The question is which biaxial strain in the (0001) plane gives Cd6TeS5 (P3m1) a mean nearest-neighbour distance of 2.5389 Å, with a tolerance of 0.0008 Å. Runs with Stillinger-Weber in LAMMPS 22 Jul 2025 settle it. Our calculations admit no settings other than -2.25, -1.5, -0.75 and 0 %.

At 0 %, the starting point, the calculation yields 2.5431 Å. The value so far is too high. Since stretching a crystal usually moves its atoms apart, the next run moves to -0.75 %, which gives 2.5415 Å. Drawing a straight line through the last two results, we expect the target at about -1.97 %. The nearest setting we can use is -2.25 %, which yields 2.5278 Å.

The target lies between the results at -2.25 % and at -0.75 %, so we run next at -1.5 %, between the two. It gives 2.5387 Å. This meets the target 2.5389 Å within the tolerance and ends the search after four runs. The runs, interpolated, give 2.5389 Å exactly at about -1.446 %.